Among 8 films that contain gallium, we want one whose surface energy is 0.637 J/m², within 0.030 J/m². The surface energy is calculated for each candidate in turn, with PET-OMAD-S in UPET 0.3.1.

For each candidate, the mean nearest-neighbour distance from earlier calculations is listed below.

```
candidate           crystal structure   film  mean nearest-neighbour distance (Å)
Ga2InSbP2(11-20)                 P3m1  8.1 Å                               2.4392
AlGaBiAs(11-20)                   R3m  4.3 Å                               2.4993
Ga4SbAs2P(010)                     Cm  8.2 Å                               2.4148
Ga3In2P5(100)                    Imm2  6.0 Å                               2.3724
Ga3In2SbAs4(11-20)                R3m  8.4 Å                               2.5004
Ga2CS(11-20)                      R3m  8.8 Å                               2.0303
VGaC2(11-20)                     P3m1  5.1 Å                               1.8554
Ga2O3(0001)                      R-3c  4.5 Å                               1.8271
```

Earlier work on films that contain gallium gives a useful rule of thumb: larger mean nearest-neighbour distance, mostly lower surface energy. That is what steers the next pick.

1. Our first run is on Ga3In2P5(100), which gives 0.809 J/m².
2. The result is above target, so a larger mean nearest-neighbour distance is called for. Ga3In2SbAs4(11-20) has 2.5004 Å and comes out at 0.510 J/m².
3. From the last two runs, a linear estimate suggests a mean nearest-neighbour distance near 2.4460 Å. Ga2InSbP2(11-20) is closest among the rest at 2.4392 Å, and it comes out at 0.454 J/m².
4. That went the wrong way. Ga2InSbP2(11-20) does not follow the rule of thumb, which tells us mean nearest-neighbour distance is not all that counts. On with the search. We fell short, so the next pick has a smaller mean nearest-neighbour distance. That is Ga4SbAs2P(010), with 2.4148 Å, giving 0.618 J/m².

This crystal fits the requirement, which wraps up the search after four runs.